The question was at which strain along [100] under uniaxial stress the volume per atom of In3AsP2 (Imm2) reaches 27.35 Å³, within 0.02 Å³. I answered it with GFN1-xTB calculations in tblite. Runs are possible at 0, +1.5, +3 and +4.5 % and at no setting in between.

I started at +3 %, which gave 27.25 Å³.

With the current value too low, and given that stretching a crystal usually gives it more volume, the sensible next step was +4.5 %. It produced 27.36 Å³.

That was close enough, so the search ended after two runs.

An interpolation between the runs places exactly 27.35 Å³ at about +4.36 %.